NiAgAsCl (R3m): choice of biaxial strain in the (0001) plane for a target volume per atom

PBEsol calculations in VASP are used to find the biaxial strain in the (0001) plane that gives NiAgAsCl (R3m) a volume per atom of 17.186 Å³. A result within 0.030 Å³ counts as a match. Runs are available only at -1.5, -0.75, 0, +0.75 and +1.5 %.

At 0 %, the first result is 17.332 Å³. The value so far is too high. It is known that stretching a crystal usually gives it more volume. The next setting is therefore -1.5 %. It gives 17.000 Å³.

By a straight line through the last two results, the target lies at about -0.66 %. -0.75 % is the nearest setting that can be used. It gives 17.166 Å³. The search ends here, after three runs. The result is within the tolerance.